Take 10 crystals that contain aluminium. We're looking for a density of 4.60 g/cm³, to within 0.20 g/cm³. We compute one candidate at a time, with revPBE in SIESTA.

First, the mean atomic mass. We already have it for all of them:

| candidate | structure | mean atomic mass (u) |
|---|---|---|
| Al2PN | P-4m2 | 24.7 |
| GaAlSb2 | P3m1 | 85.1 |
| AlRuBi2O6 | P4/mmm | 64.2 |
| AlNi | CsCl type | 42.8 |
| Al2Pt | antifluorite | 83.0 |
| Al2Ni | P2_1/m | 37.6 |
| TiAlCoNi | Pmmm | 48.1 |
| AlBiO3 | P6_3/mmc | 56.8 |
| Al2AsP | P3m1 | 40.0 |
| AlInO3 | cubic perovskite | 38.0 |

Earlier results for crystals that contain aluminium show a pattern. Those with a higher mean atomic mass mostly have a higher density. We use that to pick the next candidate.

Let's begin with Al2Pt. We get 7.68 g/cm³. The value is too high, so we move to a lower mean atomic mass. We take TiAlCoNi (48.1 u) and get 6.20 g/cm³. That's above the target. We go for a lower mean atomic mass: Al2Ni, with 37.6 u. Result: 4.52 g/cm³. So this is the crystal we were looking for.